Calculations with PBEsol in GPAW 26.7.0 are used to determine the pressure at which Ru (hcp) reaches a lattice parameter c of 4.2260 Å, allowing a deviation of 0.0020 Å. Calculations are available only at 0, 2.5, 5 and 10 GPa, so the answer can be given only in terms of these settings.

The first setting tried is 0 GPa, which gives 4.2410 Å. The present value is too high. Given that pressure usually shortens the lattice parameters, the appropriate step is towards 2.5 GPa, and the run at that setting returned 4.2318 Å. Drawing a straight line through the two most recent runs places the target at roughly 4.1 GPa, so the next run is made at the nearest available setting, 5 GPa, and gives 4.2229 Å. At this point the search stops without success. The results for 2.5 GPa and 5 GPa enclose the target of 4.2260 Å, yet these neighbouring settings both miss the tolerance. Of the two, 5 GPa comes closest with 4.2229 Å, and a linear estimate between them puts the target at approximately 4.1 GPa.